Adjusting the biaxial strain in its plane to give BiSbTe3 (single layer) a chosen minimum direct gap

The question here is at which biaxial strain in its plane the minimum direct gap of BiSbTe3 (single layer) reaches 1.613 eV, within 0.006 eV. Calculations with GLLB-SC in GPAW answer it. The crystal structures themselves had been relaxed beforehand with a different method, PBEsol. Since the calculations can only be done at -1, -0.5, 0, +0.5 and +1 %, the question really comes down to which of these settings gets closest.

At 0 %, the starting point, the result is 1.637 eV.

That is too high, and one run alone does not tell which way to go, so the second run is at +0.5 %. It gives 1.617 eV.

That is within the tolerance, so the search stops here.